### Picking a crystal by its formation energy among crystals that contain gallium

We are looking among 14 crystals that contain gallium for one with a formation energy of -1.70 eV/atom, give or take 0.06 eV/atom. Each candidate is calculated separately with SevenNet-l3i5 in SevenNet 0.13.0.

We already have the volume per atom for all candidates from earlier calculations. Here they are.

| candidate | structure | volume per atom (Å³) |
|---|---|---|
| AlGaO3 | R-3c | 9.5 |
| AlGa2In2P5 | Cm | 22.9 |
| Ga2AsP | Pm | 22.1 |
| Al5Ga7C3 | P1 | 19.5 |
| GaSbO4 | P3_121 | 16.4 |
| Ga4Sb2AsP | Pm | 25.6 |
| AlGaCu2O4 | P-3m1 | 10.8 |
| AlGaCu2S4 | I-4 | 18.9 |
| Ga2In2Te3Se | Fmm2 | 30.7 |
| Ga3As2P | Imm2 | 22.6 |
| AlGaCu2O4 | C2/m | 10.8 |
| AlGaIn4As5P | Cm | 27.0 |
| GaIn5SbAs4P | Cm | 29.2 |
| Ga7Pd3 | Im-3m | 17.6 |

Earlier results for crystals that contain gallium show that those with a larger volume per atom mostly have a higher formation energy. We use this to choose the next candidate.

1. First up is Ga4Sb2AsP, which gives -0.24 eV/atom.
2. Too high, which points to a smaller volume per atom. AlGaCu2O4 (P-3m1), at 10.8 Å³, gives -1.70 eV/atom.

This is the crystal we were after, found after two runs.